Take MoTeSe (P-6m2). We change its biaxial strain in the (0001) plane until the minimum direct gap is 0.58 eV, within 0.01 eV. The calculations are PBE+D3(BJ), done in VASP. The catch is that runs exist for 0, +0.5, +1 and +1.5 % and for nothing in between.

First try: 0 %. That gives 0.68 eV. With the extreme setting yielding an excessive value in the first run, the remaining candidates all lie on a single side. The subsequent calculation at +1 % returns 0.58 eV. This meets the target 0.58 eV within the tolerance. No more runs are needed.